### Finding a crystal of the desired minimum direct gap among crystals of space group P3m1 that contain iodine

We looked for a crystal with a minimum direct gap of 0.8 eV, within 0.1 eV, among 12 crystals of space group P3m1 that contain iodine. Each candidate was calculated in turn with PBE+D3(BJ) in GPAW 26.7.0. For each candidate, the formation energy was available from previous calculations, as the table shows.

| candidate | formation energy (eV/atom) |
|---|---|
| ZrPI | -0.971 |
| Zn2IN | -0.030 |
| CdPb2I6 | -0.913 |
| HgPb2I6 | -0.815 |
| ZnHgPI | -0.249 |
| Be2AsI | -0.156 |
| ZnPb2I6 | -0.856 |
| AgAuI2 | -0.233 |
| CdPbI4 | -0.901 |
| LiAuIBr | -0.772 |
| HfAsI | -0.827 |
| HfPI | -0.918 |

For crystals of space group P3m1 that contain iodine, earlier work had found that the minimum direct gap tended to be smaller when the formation energy was higher. This served as a guide in choosing candidates.

The first candidate was ZnHgPI, whose minimum direct gap came out at 0.1 eV. Since the result was too low, the search moved to LiAuIBr, a crystal with a lower formation energy of -0.772 eV/atom. Its value was 0.7 eV. This crystal matched the target, and the search was complete after two runs.